# Tuning the volume per atom of Ga3AlN4 (Amm2) by means of the strain along [010] under uniaxial stress

Target: a volume per atom of 11.480 Å³ for Ga3AlN4 (Amm2), within 0.009 Å³. The setting varied is strain along [010] under uniaxial stress, and each run is carried out with MACE-MPA-0 in MACE 0.3.16. Calculations can be carried out only at -1, 0, +1 and +2 %, so any answer is restricted to these settings.

Starting at +2 % gives a value of 11.534 Å³. Because stretching a crystal usually gives it more volume and the current value is too high, the workflow selects +1 % as the next setting. It returns 11.478 Å³. As this falls within the tolerance, the search is complete after two runs. An interpolation between the runs puts the exact target of 11.480 Å³ at roughly +1.04 %.